For Sc3Al2N5 (R-3m), a density of 4.38 g/cm³ is wanted, within 0.02 g/cm³. The biaxial strain in the (0001) plane that gives it is found from PET-OMat-S calculations in UPET. Runs are possible only at -4.5, -3, -1.5 and 0 %.

The first run is made at 0 %. It gives 4.17 g/cm³.

−3 % is chosen next. The reason is that the current value is too low and stretching a crystal usually lowers its density. The run at −3 % gives 4.39 g/cm³.

The tolerance is met, so no further runs are needed.

Interpolated between runs, the exact value 4.38 g/cm³ would lie at about −2.86 %.